The task: among 8 crystals of space group I-4, find one with a formation energy of -2.269 eV/atom, give or take 0.100 eV/atom. Each candidate is calculated separately with LDA, using VASP. From earlier calculations we already know the volume per atom of every candidate:

| candidate | volume per atom (Å³) |
|---|---|
| MgZnCd2Te4 | 31.34 |
| ZnAlInS4 | 21.02 |
| SrZrTiPbO6 | 12.56 |
| ZnAg2SiSe4 | 22.81 |
| BeSO4 | 11.23 |
| SrHfTiPbO6 | 12.41 |
| ZnAu2SiSe4 | 22.77 |
| ZnCu2SiSe4 | 20.24 |

For crystals of space group I-4, earlier results show the volume per atom and the formation energy mostly rising together, so a larger volume per atom suggests a higher formation energy. That guides our choice.

Starting with ZnCu2SiSe4, we get -0.389 eV/atom. Since the result exceeds the target, the next candidate has a smaller volume per atom. This is BeSO4 (11.23 Å³), which gives -2.226 eV/atom. This crystal meets the target, and we have found it after two runs.